**The density of MgGeO3 (Cmcm) as a function of biaxial strain in the (100) plane, and where it hits the target**

The aim is to find the biaxial strain in the (100) plane at which MgGeO3 (Cmcm) has a density of 5.23 g/cm³, to within 0.01 g/cm³. The runs use r2SCAN in the unnamed code. We can only run the calculations at -1, -0.5, 0, +0.5 and +1 %.

We start at -0.5 % and get 5.34 g/cm³. The value so far is too high. Since stretching a crystal usually lowers its density, we move to +0.5 %, which gives 5.25 g/cm³. This moved in the right direction, though not far enough. The next run is further on, at +1 %, and gives 5.20 g/cm³. The search stops here. The results for +0.5 % and +1 %, adjacent settings, enclose the target of 5.23 g/cm³, but neither is close enough. We record +0.5 %, with 5.25 g/cm³, as the closest, and estimate by linear interpolation that the target would be reached at about +0.70 %.